**The density of states near the Fermi level of crystals of space group P-4m2: selecting a candidate with a desired value**

The search covers 11 crystals of space group P-4m2, of which one with a density of states near the Fermi level of 1.01 states/eV per atom, to within 0.03 states/eV per atom, is required. Each candidate is calculated individually with PBEsol in SIESTA. Prior to these calculations, all structures were relaxed with r2SCAN.

The table below gives the mean atomic mass of every candidate, which is known in advance.

| candidate | mean atomic mass (u) |
|---|---|
| Li3MgCd4 | 61.8 |
| Si7C | 26.1 |
| Fe3Co3Pt2 | 91.8 |
| Li3MgTl4 | 107.8 |
| Li3MgGa4 | 40.5 |
| Li3MgIn4 | 63.1 |
| Fe3Ni3Pt2 | 91.7 |
| Ca3Hf3Cd2C2 | 90.5 |
| Fe3Pd3Pt2 | 109.6 |
| Co3Ni3PtW | 91.5 |
| Li3MgAl4 | 19.1 |

For crystals of space group P-4m2, earlier results suggest that a higher mean atomic mass usually accompanies a higher density of states near the Fermi level, and the candidates are chosen with this in mind.

For Li3MgGa4, the first candidate, the calculation yields 0.35 states/eV per atom. The result lies below the target. A candidate with a higher mean atomic mass is therefore selected, namely Fe3Co3Pt2, at 91.8 u, and its calculation yields 1.00 states/eV per atom. This crystal thus satisfies the criterion, and the search ends here.